The question for Si3Ge3N8 (R-3m) is at which share of Si replaced by Sn its Poisson's ratio reaches 0.186, within 0.003. We answer it with PET-OMAD-S calculations in UPET 0.3.1. For this study, runs are limited to 0, 33.3, 66.7 and 100 %, with nothing in between.

The first run, at 100 %, gives 0.249. Run one was already at the end of the range, and the value was too high. That leaves one direction to go, so the next run used 66.7 %. Result: 0.233. That moved toward the target but fell short, so we push on to 33.3 % and get 0.207. A straight line through the last two runs reaches the target at about 6 %. The nearest available setting is 0 %, which gives 0.188. Good enough: it is inside the tolerance band around 0.186, so no further runs are needed.